At which biaxial strain in the (001) plane does the volume per atom of Si4GeC3 (Pmm2) reach 12.47 Å³, within 0.02 Å³? This is answered with PBEsol calculations in VASP. Calculations can be carried out only at the following settings: -0.75, 0, +0.75 and +1.5 %.

The first run, at +0.75 %, gives 12.36 Å³. So far the result is too low, and stretching a crystal usually gives it more volume. This points to +1.5 % as the next setting, which yields 12.47 Å³. The search is complete, since this value is within the tolerance.